Which of 11 crystals of space group Cmmm that contain oxygen has a density of 2.55 g/cm³, within 0.10 g/cm³? The density is calculated with SevenNet-l3i5 in SevenNet 0.13.0, one candidate at a time. Candidates, with their mean atomic mass as already known:

| candidate | mean atomic mass (u) |
|---|---|
| LaTaO4 | 63.98 |
| TiSO | 31.98 |
| YTaO4 | 55.64 |
| Zr2SiGeO8 | 34.26 |
| ScTaO4 | 48.32 |
| Ba3Zr2SnO9 | 57.14 |
| IrSnO4 | 62.49 |
| NbVO4 | 34.64 |
| Ba3Nb2SnO9 | 57.37 |
| LiAlO2 | 16.48 |
| TiGeO4 | 30.75 |

Among crystals of space group Cmmm that contain oxygen, a higher mean atomic mass has mostly gone with a higher density in earlier results. The search uses this as a guide. For YTaO4, the first candidate, the density is 6.76 g/cm³. The value is too high. The candidate LiAlO2 has a lower mean atomic mass, 16.48 u, and its result is 2.54 g/cm³. The crystal meets the criterion, so no further candidate is needed. Total: two runs.